The aim is to find the strain along [001] under uniaxial stress at which the minimum direct gap of BP (zinc blende) equals 3.413 eV to within 0.010 eV. Calculations were performed with r2SCAN in the unnamed code. Within this data set, the setting takes the values -2.4, -1.6, -0.8 and 0 % only.

The search starts at −0.8 %, with a result of 3.507 eV. As the value is above the target and its dependence on the setting is not yet known, a further run was made at −2.4 %, yielding 3.317 eV. The last two results, connected by a straight line, meet the target at about −1.59 %. At −1.6 %, the closest available setting, the result is 3.412 eV. This value lies within the tolerance of the target, and the search stops here.